## Finding the strain along [111] under uniaxial stress that gives Ba2TaBiO6 (Fm-3m) a wanted band gap

We want the band gap of Ba2TaBiO6 (Fm-3m) to come to 3.535 eV, within 0.010 eV, by changing the strain along [111] under uniaxial stress. Calculations with HSE06@PBE in GPAW show when it does. All structures had first been relaxed with a separate method, PBEsol. The choice is limited to 0, +1, +2 and +3 %, the only settings at which runs can be made.

At 0 %, the first result is 3.765 eV. The first result, taken at an end of the range, was too high. That leaves settings on one side only, so we go on with +1 %, which yields 3.688 eV. A linear estimate from the last two runs points to about +3.0 %, so we run at +3 %, the closest setting, and get 3.529 eV. That is close enough to 3.535 eV, so we stop.